Calculations with PBE in CP2K 2026.2 are made one candidate at a time, to find which of 10 crystals of three elements has a shear modulus of 40 GPa, within 2 GPa. As a starting point, here is the mean nearest-neighbour distance of each candidate from earlier calculations.

```
candidate  structure  mean nearest-neighbour distance (Å)
Ge2SeS          R-3m                                2.761
AlAsO4           I-4                                1.719
Al2InAs3        P3m1                                2.512
ScInN2          P3m1                                2.130
SnPb6Se7         R-3                                3.079
NbBiO4          Cmmm                                2.057
In2ICl        P4/mmm                                3.405
Cd4TeS3        P-43m                                2.629
LaAlO3          R-3c                                2.040
GeSnO4         I-4m2                                1.958
```

Among crystals of three elements, a larger mean nearest-neighbour distance has mostly gone together with a lower shear modulus in earlier results, and that pattern guides the search. First up is In2ICl, with a result of 6 GPa. Since the value is below the target, Ge2SeS follows, its mean nearest-neighbour distance of 2.761 Å being smaller. It returns 47 GPa. Above the target, then. Next in line is SnPb6Se7, chosen for its larger mean nearest-neighbour distance of 3.079 Å, and it gives 29 GPa. In the end, no crystal turned up. Between 2.761 Å and 3.079 Å is where the mean nearest-neighbour distance of the sought crystal ought to fall, according to both the rule behind the search and the values obtained so far, but every candidate not yet tried lies outside that band. The best near miss was Ge2SeS, at 47 GPa.